Among 14 films that contain phosphorus, I searched for the one whose ionisation energy is 5.33 eV, with a tolerance of 0.03 eV. I calculated the ionisation energy for each candidate in turn using PBEsol in Quantum ESPRESSO. From earlier calculations, I already knew the mean nearest-neighbour distance of each candidate. These values are listed here:

| candidate | crystal structure | film | mean nearest-neighbour distance (Å) |
|---|---|---|---|
| GaP(11-20) | wurtzite | 3.8 Å | 2.282 |
| In3AsPN(11-20) | P3m1 | 6.0 Å | 2.340 |
| Ga2PN(11-20) | R3m | 7.0 Å | 2.010 |
| ZnIn4P4S(11-20) | R3m | 8.2 Å | 2.445 |
| Al2Ga3P4N(11-20) | R3m | 5.6 Å | 2.192 |
| AlGa2In2P5(11-20) | R3m | 4.0 Å | 2.333 |
| In3SbP2(11-20) | P3m1 | 4.3 Å | 2.539 |
| Al2In3P5(100) | I-4m2 | 8.1 Å | 2.431 |
| Ga3InAs2P2(010) | Cm | 10.0 Å | 2.388 |
| GaInP2(110) | I-42d | 4.0 Å | 2.344 |
| AlP(10-10) | wurtzite | 16.7 Å | 2.339 |
| In2AsP(11-20) | R3m | 4.2 Å | 2.526 |
| AlGaPN(11-20) | P3m1 | 5.3 Å | 1.975 |
| LiZnPS4(100) | I-4 | 5.7 Å | 2.110 |

Earlier results for films that contain phosphorus show that those with a larger mean nearest-neighbour distance mostly have a lower ionisation energy. I used this to guide my choice.

I started with In3SbP2(11-20), which gave 5.18 eV. Because the result was too low, I looked for a smaller mean nearest-neighbour distance and chose ZnIn4P4S(11-20) at 2.445 Å. I got 5.29 eV. I drew a straight line through my last two results, which reaches the target at a mean nearest-neighbour distance of roughly 2.411 Å. I therefore chose Al2In3P5(100), whose mean nearest-neighbour distance is 2.431 Å, and got 5.32 eV. This crystal matches the target of 5.33 eV within the tolerance, which ended my search.